**Finding the pressure that gives GaAs (wurtzite) a wanted volume per atom**

The aim is to find the pressure at which GaAs (wurtzite) has a volume per atom of 23.597 Å³, to within 0.040 Å³. Runs are made with PBE in GPAW. Only the following settings can be run: 0, 0.5, 1 and 2 GPa.

Run 1 is at 0 GPa. It gives 23.977 Å³.

The value so far is too high. Since pressure lowers the volume per atom, the next setting should lie on the side that corrects this, so the next run uses 1 GPa. It gives 23.610 Å³.

With this, the target 23.597 Å³ is met within the tolerance. The search is complete.